### Adjusting biaxial strain in the (0001) plane to reach a target volume per atom for TaS2 (R-3m)

Using vdW-DF-C09 in SIESTA 5.4.2, I search for the biaxial strain in the (0001) plane that gives TaS2 (R-3m) a volume per atom of 18.11 Å³, with a tolerance of 0.02 Å³. The workflow only runs at a fixed set of settings, so I can choose among -1.5, -1, -0.5 and 0 % and no other values.

The first run, at 0 %, gives 18.54 Å³.

So far the result has been too high. Stretching a crystal usually gives it more volume, which is why I chose −1 % for the next run. The result was 18.25 Å³.

The straight line through the last two results crosses the target at about −1.48 %. At the nearest setting, −1.5 %, I get 18.12 Å³.

This meets the target: −1.5 % gives 18.12 Å³. I needed three runs.